For V2O5 (Pmmn), the question is which pressure brings the lattice parameter a to 3.5309 Å, within 0.0005 Å. Runs with r2SCAN+D3(BJ)-ATM in the unnamed code settle it. We are restricted to the settings 0, 0.5, 1 and 2 GPa, since these are the only ones for which calculations can be run.

Starting at 0 GPa, we find 3.5360 Å.

It helps here to recall that pressure usually shortens the lattice parameters. The value obtained so far is too high, so the next run uses 1 GPa, on the side this indicates, and yields 3.5310 Å. This is close enough to the target, and no further run is needed.